Among 12 crystals that contain gallium, a crystal with a bulk modulus of 233 GPa is sought, with a tolerance of 7 GPa. Each candidate is calculated in turn, using PBEsol in ABINIT. The formation energy of each candidate is known from earlier calculations. The following table lists these values.

| candidate | structure | formation energy (eV/atom) |
|---|---|---|
| Ga3InSb4 | P-4m2 | -0.10 |
| Ga2SbP | P-4m2 | -0.20 |
| AlGa2P2N | I-4m2 | -0.34 |
| GaB3P4 | P-43m | -0.22 |
| ScAlGaN3 | P3m1 | -1.18 |
| AlGaSbP | Pmm2 | -0.24 |
| ScGaN2 | R-3m | -1.12 |
| YGaN2 | P-4m2 | -0.91 |
| GaAlP2 | P-4m2 | -0.49 |
| AlGaCdS4 | I-4 | -0.84 |
| Al2GaSbP2 | Cm | -0.34 |
| ScAlGa2N4 | Cmmm | -0.94 |

Earlier results for crystals that contain gallium point to a relation between formation energy and bulk modulus. A higher formation energy mostly comes with a lower bulk modulus. The search is guided by this relation. The first calculation is for GaAlP2. It yields a bulk modulus of 87 GPa. Since the result is too low, ScAlGaN3 is chosen next for its lower formation energy of -1.18 eV/atom. It yields 229 GPa. The result meets the target of 233 GPa within the tolerance. This crystal is the one sought, and the search ends after two runs.